## Finding the pressure that gives LiZnAs (half-Heusler) a chosen mean nearest-neighbour distance

This section searches for the pressure that gives LiZnAs (half-Heusler) a mean nearest-neighbour distance of 2.463 Å, within 0.003 Å, using LDA in GPAW 26.7.0. Calculations are available only at the following settings: 0, 1.5, 3, 4.5 and 6 GPa.

The first run, at 1.5 GPa, gives 2.495 Å.
The next run uses 3 GPa. It was chosen because the value so far is too high and because pressure usually brings the atoms closer together. The result is 2.479 Å.
The linear estimate from the last two runs is about 4.5 GPa, so the next run is at 4.5 GPa, the nearest available setting. It gives 2.464 Å.
Since this is close enough to 2.463 Å, within the tolerance, no further runs are needed. The search took three runs in total.

The runs from this workflow are gathered in the table below, in the order of execution.

| pressure (GPa) | mean nearest-neighbour distance (Å) |
|---|---|
| 1.5 | 2.495 |
| 3 | 2.479 |
| 4.5 | 2.464 |